**Screening crystals that contain molybdenum by effective electron mass**

Task: among 12 crystals that contain molybdenum, find one with an effective electron mass of 0.596 mₑ to within 0.010 mₑ. Candidates are calculated one after another with r2SCAN+rVV10 in VASP. Before these calculations, all structures had been relaxed with PBE+D3(BJ). The table below gives the band gap of each candidate, taken from earlier calculations.

| candidate | structure | band gap (eV) |
|---|---|---|
| MoS2 | P6_3/mmc | 0.858 |
| MoTeSe | P-6m2 | 0.683 |
| TaVWMoO11 | R3m | 1.549 |
| WMoTe2Se2 | P3m1 | 0.701 |
| MoSeS | P6_3mc | 0.767 |
| WMo3S8 | P-6m2 | 0.862 |
| W2MoSe2S4 | Cm | 0.894 |
| Mo2Se3S | P-3m1 | 0.515 |
| WMoS4 | R3m | 0.908 |
| W3MoTe2Se4S2 | Pm | 0.726 |
| Mo2Se3S | P3m1 | 0.758 |
| TaVMo2O11 | R3m | 1.546 |

Among crystals that contain molybdenum, a larger band gap mostly goes with a larger effective electron mass in earlier results. We use that to guide the choice.

1. First candidate: MoSeS, with an effective electron mass of 0.532 mₑ.
2. Too low, so we chose W2MoSe2S4, with a larger band gap of 0.894 eV. It gives 0.591 mₑ.

That matches 0.596 mₑ within the tolerance, so this is our crystal.